**Finding the shear strain between [110] and [001] that sets the mean nearest-neighbour distance of Ni3Pt (Cu3Au type)**

Which shear strain between [110] and [001] brings the mean nearest-neighbour distance of Ni3Pt (Cu3Au type) to 2.5070 Å? We accept results within 0.0020 Å. Each run is done with SIESTA 5.4.2 at the LDA level. The list of possible settings is fixed: 0, +1.2, +2.4 and +3.6 %. Runs at other settings are not possible.

The search begins at 0 %, with a result of 2.5189 Å. Run one sat at the edge of the available settings. The value it gave was too high. So the search can only move one way from here. Next up is +2.4 %, which gives 2.4977 Å.

Drawing a straight line through the last two results gives about +1.3 %. The next run is at +1.2 %, the nearest option. The result is 2.5083 Å. This value is close enough to the target of 2.5070 Å. The search took three runs.

Below is a record of each run. The first row is the first run made.

<table>
<tr><th>strain (%)</th><th>mean nearest-neighbour distance (Å)</th></tr>
<tr><td>0</td><td>2.5189</td></tr>
<tr><td>2.4</td><td>2.4977</td></tr>
<tr><td>1.2</td><td>2.5083</td></tr>
</table>